## Matching a wanted maximum zone-centre phonon frequency without LO shift within crystals of space group P4/mmm

Candidates: 12 crystals of space group P4/mmm. Target maximum zone-centre phonon frequency without LO shift: 264.1 cm⁻¹, within 20.0 cm⁻¹. Method: PBEsol in the unnamed code, one candidate at a time. The table lists the volume per atom for each candidate. The values come from earlier calculations.

```
candidate    volume per atom (Å³)
HfNbCN                     11.239
Nb2CuRu                    15.143
Ca2TiNbO6                  12.028
CaPb3Se2S2                 26.386
Ti4Al3CoCu8                13.114
IrRuSi2                    12.761
Mg2ZnCdS4                  17.721
ZrRu2PbO6                  11.579
TiCuRu2                    13.183
ZnNiRu2                    12.627
Ca2TiSnO6                  12.182
Al2CoPt                    12.836
```

Among crystals of space group P4/mmm, a larger volume per atom mostly goes with a lower maximum zone-centre phonon frequency without LO shift. Earlier results show this. The choice of candidate follows it.

Ti4Al3CoCu8 is calculated first. It gives 285.0 cm⁻¹.

That is too high. The next candidate has a larger volume per atom: Nb2CuRu, at 15.143 Å³. It gives 216.0 cm⁻¹.

Fitting a straight line to the last two points gives a volume per atom of about 13.729 Å³. TiCuRu2, at 13.183 Å³, is the nearest match left. It yields 267.9 cm⁻¹.

This is the crystal that was looked for. The search took three runs.